A formation energy to order: picking from crystals that contain tungsten

The goal is a crystal with a formation energy of -1.8497 eV/atom, within 0.0700 eV/atom, from a pool of 16 crystals that contain tungsten. Calculations with LDA, run in SIESTA, check the candidates one by one. Earlier calculations supply one number per candidate, the mean nearest-neighbour distance:

```
candidate,mean nearest-neighbour distance (Å)
ReW2MoS8 (Pm),2.3900
Hf2W2Te6SeS (Pm),2.6453
Ir2RuWO8 (Cmm2),1.9414
Nb2W3Mo3 (R-3m),2.7300
ReW2O9 (P-3m1),1.8696
WSe2 (P6_3/mmc),2.5336
TaWMo2Se8 (Cm),2.5391
HfTa2WSi4 (Pm),2.5215
W3MoTe4S4 (Pm),2.5352
Cu2WS4 (I-42m),2.2460
TaW3SeS7 (P3m1),2.4170
TaW2CN2 (Amm2),2.1702
NbWMo2Se8 (Pmm2),2.5392
WSnO5 (I4mm),1.8499
ScHfW2Mo2 (Imm2),2.7836
W2SiC (R-3m),2.2529
```

Earlier results for crystals that contain tungsten show that those with a larger mean nearest-neighbour distance mostly have a higher formation energy. This guides the choice of the next candidate. The search starts with Nb2W3Mo3, whose formation energy turns out to be -0.0716 eV/atom. The result is too high. Aiming lower, we pick a candidate with a smaller mean nearest-neighbour distance, namely Ir2RuWO8 with 1.9414 Å, and obtain -1.6160 eV/atom. Since the result is too high, the search turns to WSnO5, whose mean nearest-neighbour distance is smaller at 1.8499 Å. Its result is -1.8957 eV/atom. This crystal meets the target, and the search stops here.